At which strain along [010] under uniaxial stress does the uniaxial stress of NaLaZn2Ag2 (Cm) come to 0.6 GPa, within 0.1 GPa? Calculations with PET-MAD-S 1.6, performed in UPET 0.3.1, are used to answer this. Calculations are available only at the following settings: -1.6, -0.8, +0.8 and +1.6 %.

The starting point is -0.8 %. The result there is -0.5 GPa. At this stage the result is too low. It is known that more stretching needs more tensile stress. The search therefore moves to +0.8 %, where the value is 0.6 GPa. This meets the tolerance, and the search is complete after two runs.